**Ga4Se3S (single layer): minimum direct gap as a function of biaxial strain in its plane**

The question addressed was at what biaxial strain in its plane the minimum direct gap of Ga4Se3S (single layer) would be 3.045 eV, with a tolerance of 0.020 eV. It was answered by a series of HSEsol calculations in VASP. These calculations were performed on structures relaxed in advance with PBEsol. Runs were possible only at the following settings: -1, -0.5, 0, +0.5 and +1 %.

A first calculation was carried out at 0 % and gave 3.125 eV.
The result exceeded the target. With only one run, the direction of change was not yet known, so a further run was made at -1 %, which gave 3.277 eV.
From a linear estimate based on the last two runs, the target was expected at about +0.53 %. The next run, at +0.5 %, gave 3.031 eV.
This value satisfied the tolerance set for the target, and the search finished after three runs in total.